# Search among crystals of two elements for a wanted volume per atom

Among 11 crystals of two elements, we looked for a crystal with a volume per atom of 12.3 Å³, within 0.6 Å³. Each candidate was calculated separately with revPBE+D3 in GPAW 26.7.0. The known mean atomic mass of each candidate is given below.

| candidate | structure | mean atomic mass (u) |
|---|---|---|
| GaAs | wurtzite | 72.3 |
| GeSe | Pnma | 75.8 |
| SnO2 | P4_2/mnm | 50.2 |
| BN | P6_3/mmc | 12.4 |
| ZnS | wurtzite | 48.7 |
| TaS2 | CdI2 type | 81.7 |
| TiO2 | P4_2/mnm | 26.6 |
| SnSe2 | CdI2 type | 92.2 |
| GaN | wurtzite | 41.9 |
| SiC | wurtzite | 20.0 |
| TaSe2 | P6_3/mmc | 113.0 |

Earlier results for crystals of two elements showed that those with a higher mean atomic mass mostly had a larger volume per atom, and this guided the choice of candidates. We started with SiC, which gave 10.5 Å³. Since the value was too low, the next candidate had a higher mean atomic mass. This was TiO2, with a mean atomic mass of 26.6 u, and it gave 10.6 Å³. Because the last result was too low, ZnS, with a higher mean atomic mass of 48.7 u, was calculated next and gave 19.3 Å³. Drawing a straight line through the last two results gave a mean atomic mass of about 30.9 u for the target. We chose GaN, whose mean atomic mass of 41.9 u was nearest among those left, and obtained 11.9 Å³. This was the crystal in question, found after four runs.